The question was at which biaxial strain in its plane the band gap of BiSb3Te3S3 (single layer) comes to 0.556 eV, within 0.020 eV. I answered it by calculations with PBE in GPAW 26.7.0. Only the settings 0, +1.5, +3 and +6 % can be run, and no values in between.

A first run at 0 % gave a value of 0.773 eV. With the extreme setting of the first run giving too high a result, every remaining candidate lay on a single side of it. Of these, +1.5 % was tried next, and the calculation returned 0.672 eV. Drawing a straight line through the last two results, one arrives at about +3.2 %. The closest setting available is +3 %, and it gave 0.557 eV. With this result the target is met within the tolerance, after three runs.